# A target Young's modulus among crystals that contain nickel

There are 9 crystals that contain nickel to choose from. We want one whose Young's modulus is 171.7 GPa, within 5.0 GPa, and we calculate one candidate at a time with MACE-MPA-0 in MACE.

Before we begin, it helps to see what is known. Earlier calculations give the following volumes per atom for the candidates.

| candidate | structure | volume per atom (Å³) |
|---|---|---|
| Mn2ZnNi3 | P4/mmm | 12.420 |
| Al3Ni2Au3 | P4mm | 15.021 |
| Al3CoNiIr | P3m1 | 12.624 |
| CoNiMoSi6 | I4mm | 13.843 |
| MnFeNi9Pt | P3m1 | 11.637 |
| NiH | rock salt | 6.466 |
| VNiAs2 | Pmn2_1 | 14.935 |
| Ni3SnBi | P-6m2 | 16.826 |
| CoNiPtRu | Pmmm | 12.992 |

Earlier results for crystals that contain nickel show that those with a larger volume per atom mostly have a lower Young's modulus. We use this to guide the choice.

First in line is Ni3SnBi. The calculated Young's modulus is 112.7 GPa.

The value is below the target. We therefore choose CoNiMoSi6, which has a smaller volume per atom of 13.843 Å³, and obtain 161.4 GPa.

A straight line through the last two results puts the target at a volume per atom of about 13.212 Å³. Of the crystals left, CoNiPtRu comes nearest, with 12.992 Å³. It gives 305.5 GPa.

Let us take stock. The results so far, combined with the rule that guided our choices, say that the crystal we seek should have a volume per atom between 12.992 Å³ and 13.843 Å³. Checking the list of untried candidates, we find none in this range. The search therefore ends without a find. For comparison, the closest value seen across three runs was 161.4 GPa, for CoNiMoSi6.